To locate the pressure at which Co3NiSi8 (Cmmm) attains a lattice parameter a of 7.54 Å within 0.01 Å, we performed PBE calculations in SIESTA at several settings. Within the present set of calculations, the setting can take only the values 0, 5, 10 and 15 GPa, and values in between are not accessible.

The first run, at 0 GPa, gives 7.61 Å. As the current result is too high and pressure usually shortens the lattice parameters, the search continues on the side this indicates, with 5 GPa. That run gives 7.54 Å. That is close enough to the target, so the search stops at this point, having taken two runs.